The question addressed here is which of 11 crystals that contain copper has a mean nearest-neighbour distance of 2.84 Å, within 0.03 Å. The mean nearest-neighbour distance is calculated with revTPSS in VASP 6.6.1, one candidate at a time.

For all candidates, the mean atomic mass is available beforehand. The values are as follows.

| candidate | structure | mean atomic mass (u) |
|---|---|---|
| CdCu3O4 | Pm | 45.9 |
| SrCuPdGe2 | I-4m2 | 80.6 |
| CuSe | P6_3/mmc | 71.3 |
| InCu7 | Fm-3m | 70.0 |
| Cu2O | Pn-3m | 47.7 |
| Cu5AuSn2 | Amm2 | 94.0 |
| MgCuAs | P4/nmm | 54.3 |
| CuCl | zinc blende | 49.5 |
| MnCu3 | Cu3Au type | 61.4 |
| Cu3AsS4 | P-43m | 49.2 |
| Zr2Cu | I4/mmm | 82.0 |

Within crystals that contain copper, earlier results show a larger mean nearest-neighbour distance mostly accompanying a higher mean atomic mass, which guides the selection.

The first candidate is CuCl, whose mean nearest-neighbour distance comes out as 2.32 Å. This is too low, so a crystal with a higher mean atomic mass is taken next: Zr2Cu, whose mean atomic mass is 82.0 u. It gives 2.83 Å. This identifies the crystal sought, after two runs.